### Choosing the biaxial strain in the (010) plane that gives IrRuO4 (Cmmm) a wanted mean nearest-neighbour distance

The question is at which biaxial strain in the (010) plane the mean nearest-neighbour distance of IrRuO4 (Cmmm) reaches 1.9450 Å, within 0.0010 Å. Calculations with r2SCAN in VASP 6.6.1 answer it. We can run calculations at the following settings only: -2.4, -1.6, -0.8 and 0 %.

The search starts at 0 %. The result is 1.9529 Å.

At this point the value is too high. The relevant fact is that stretching a crystal usually moves its atoms apart. This points to -0.8 % as the next setting. The run gives 1.9448 Å. The result lies within the tolerance. The search took two runs in total.